Finding the strain along [001] under uniaxial stress at which NbS2Cl2 (C2/m) reaches a target volume per atom

At which strain along [001] under uniaxial stress the volume per atom of NbS2Cl2 (C2/m) comes to 20.698 Å³, within 0.030 Å³, is settled here by calculations with PBE+D3(BJ) in VASP 6.6.1. Within this work, runs are possible at -3.6, -2.4, -1.2 and 0 % and at no other settings.

With 0 % as the first setting, the result is 21.188 Å³. It is known that stretching a crystal usually gives it more volume. With the present value too high, the next run therefore uses −2.4 %, which yields 20.858 Å³. From a straight line through the last two points, about −3.6 % should reach the target. Running at the nearest setting, −3.6 %, gives 20.686 Å³. The tolerance is satisfied at this point, which concludes the search.